Finding the pressure that gives Al2GaAs2P (P3m1) a target mean nearest-neighbour distance

The target is a mean nearest-neighbour distance of 2.35 Å for Al2GaAs2P (P3m1), with a tolerance of 0.01 Å. We vary the pressure and compute each setting with PBEsol in Quantum ESPRESSO. Runs are possible only at 0, 1.5, 3, 4.5 and 6 GPa, and the search therefore stays within this set.

Starting at 0 GPa, we find 2.41 Å. The current value is too high. Since pressure usually brings the atoms closer together, the search moves to 3 GPa, which gives 2.38 Å. From a linear estimate through the last two points, the target lies at about 6.0 GPa. At the nearest setting, 6 GPa, we find 2.35 Å. The result meets the target of 2.35 Å within the tolerance, so the search stops here.